Which of 9 crystals of four elements had a maximum zone-centre phonon frequency without LO shift of 204.28 cm⁻¹, within 20.00 cm⁻¹? The maximum zone-centre phonon frequency without LO shift was calculated for one candidate at a time with PET-MAD-S 1.6 in UPET 0.3.1.

Earlier calculations had already given the mean nearest-neighbour distance of each candidate, as listed below.

| candidate | structure | mean nearest-neighbour distance (Å) |
|---|---|---|
| Zn4PtTe4Se | P4mm | 2.63 |
| SrSn2PbSe6 | Imm2 | 2.77 |
| TaNbAsP | Imm2 | 2.55 |
| NbW2CN2 | Pm | 2.04 |
| Al2In4SbN5 | Cm | 2.04 |
| TiAlCuW | F-43m | 2.67 |
| AlIn4SbN6 | P3m1 | 2.10 |
| NaNbSeS | P-6m2 | 2.63 |
| Ta2Nb3CN4 | Cm | 2.21 |

Among crystals of four elements, a larger mean nearest-neighbour distance had mostly gone together with a lower maximum zone-centre phonon frequency without LO shift in earlier results. The search made use of this.

The first candidate was Ta2Nb3CN4, with a maximum zone-centre phonon frequency without LO shift of 666.49 cm⁻¹.

The value was too high, pointing to a larger mean nearest-neighbour distance. The next candidate, SrSn2PbSe6 with 2.77 Å, gave 199.15 cm⁻¹.

This crystal met the target, and the search ended there.